### Which of the crystals of space group R3m has the wanted volume per atom?

This search covers 12 crystals of space group R3m. The target is a volume per atom of 32.708 Å³, within 0.800 Å³. We run rSCAN in VASP for one candidate at a time.

The table below lists the known mean atomic mass of each candidate.

```
candidate	mean atomic mass (u)
ZnHgTeSe	118.1
Al3InP4	40.0
Ti4PdPt3Si3Sn	90.5
InAlSb2	96.3
CdHgTeSe	129.9
B2AsN	27.6
Al3InAs4	61.9
Cd5Se4S	91.0
BiSb	165.4
Ti2SiN	34.5
BaSrTi2O6	41.7
Al3InSb4	85.4
```

Which candidate comes next? For crystals of space group R3m, earlier results help. A higher mean atomic mass there mostly means a larger volume per atom.

First we calculate Ti4PdPt3Si3Sn. Its volume per atom is 17.499 Å³.

The result is too low, so we go to a higher mean atomic mass. The next candidate is BiSb (mean atomic mass 165.4 u). We get 34.331 Å³.

The result is too high. Next comes a crystal with a lower mean atomic mass. We take CdHgTeSe (129.9 u) and get 32.288 Å³.

This matches the target of 32.708 Å³. The search ends here.